Finding the number of layers that gives AuBr (P4_2/ncm) a chosen minimum direct gap

At what number of layers does the minimum direct gap of AuBr (P4_2/ncm) come to 1.463 eV, within 0.020 eV? Calculations with LDA in GPAW answer this. The atomic positions and cell shapes were relaxed in advance, using PBE+D3(BJ). The available settings are limited to 1, 2, 3 and 5 layers.

The first run, at 2 layers, gives 1.565 eV. Too high so far. To see which way the value moves, we make a second run at 3 layers, which gives 1.456 eV. This lies within the tolerance around the target of 1.463 eV, and the search stops after two runs.